Selection of a crystal of prescribed bulk modulus from crystals that contain scandium

Objective: one of 13 crystals that contain scandium with a bulk modulus of 211.3 GPa, to within 6.0 GPa. Method: PET-OMAD-S in UPET, one candidate per run.

The formation energy of the candidates, known from previous calculations, is listed below.

```
candidate   structure  formation energy (eV/atom)
Sc2AlIn3N6       C2/m                     -0.7590
ScInN2         P4/mmm                     -0.8982
Sc2GaAg        P4/mmm                     -0.4867
Sc2NbVSi4          Pm                     -0.7255
LuScBiSb          R3m                     -0.8014
NaScPd2        P4/mmm                     -0.5354
Sc4InN5          I4/m                     -1.6200
ScAlInN3         C2/c                     -0.9737
Sc3AlN4         Pm-3m                     -1.8031
Sc2AlGa3         R-3m                     -0.5526
NaSc2HgTe4     P4/mmm                     -0.8239
Sc2Ga2InN5       C2/m                     -0.8260
Sc3In2N5         C2/m                     -1.1585
```

Candidates are ordered using a trend found earlier for crystals that contain scandium, in which a higher formation energy mostly goes with a lower bulk modulus.

For Sc4InN5, the first candidate, the calculated bulk modulus is 196.9 GPa.

The value falls short of the target. Sc3AlN4, whose formation energy is lower at -1.8031 eV/atom, is calculated next. It gives 214.3 GPa.

This crystal meets the criterion. The search ends after two runs.